## Screening crystals that contain lead for a set mean nearest-neighbour distance

Which of 12 crystals that contain lead has a mean nearest-neighbour distance of 3.143 Å, within 0.050 Å? We calculate the mean nearest-neighbour distance of one candidate at a time with PET-OMAD-S in UPET.

The following table gives the known mean atomic mass of each candidate.

| candidate | mean atomic mass (u) |
|---|---|
| Nb2Pb2O7 (Fd-3m) | 65 |
| MgSn2PbTe4 (P2/m) | 122 |
| Pb3As2O8 (C2) | 69 |
| Ge3PbO8 (Immm) | 46 |
| Ba3Nb4Pb3S16 (C2/m) | 74 |
| PbO (rock salt) | 112 |
| Pb3Te2Se (Immm) | 159 |
| ZnPbS2 (Cm) | 84 |
| Si2Ge2PbC (P3m1) | 70 |
| LiBe2GePb (P4/nmm) | 61 |
| MgPbSeS (P3m1) | 86 |
| Sn4PbTe5 (I4/mmm) | 132 |

Earlier data on crystals that contain lead suggest that the mean atomic mass and the mean nearest-neighbour distance rise together: a higher mean atomic mass mostly comes with a larger mean nearest-neighbour distance. The choice of candidates follows this. The search starts with Ge3PbO8. Its mean nearest-neighbour distance is 1.916 Å. That is too low, so we pick a crystal with a higher mean atomic mass: Sn4PbTe5, with 132 u. It gives 3.135 Å. With that, the search finds its crystal and ends.